A search for a set mean nearest-neighbour distance across crystals that contain selenium

We search 11 crystals that contain selenium for a mean nearest-neighbour distance of 2.680 Å within 0.020 Å, running LDA in SIESTA on one candidate after another. We have the mean atomic mass for all candidates in advance, as listed here.

| candidate | structure | mean atomic mass (u) |
|---|---|---|
| Mo4Te7Se | P3m1 | 113.0 |
| RbLiSe | P4/nmm | 57.1 |
| WMo3Se8 | Imm2 | 92.0 |
| HgSnPb2Te3Se | Pm | 149.4 |
| ReMoSe3S | P3m1 | 91.9 |
| TaSnSe4 | P-3m1 | 102.6 |
| Zr3HfSe8 | C2/m | 90.3 |
| Bi8TeSe3 | P3m1 | 169.7 |
| V2CoSe4 | C2/m | 68.1 |
| TaReSe2S2 | P3m1 | 98.2 |
| Zn3SeS2 | P3m1 | 56.5 |

Within crystals that contain selenium, a higher mean atomic mass mostly means a larger mean nearest-neighbour distance, as earlier results show. This trend steers the selection.

Starting with ReMoSe3S, we obtain 2.475 Å. The value undershoots, so we select Mo4Te7Se, whose mean atomic mass of 113.0 u is higher. This gives 2.689 Å. This crystal fits the target of 2.680 Å, and the search stops here.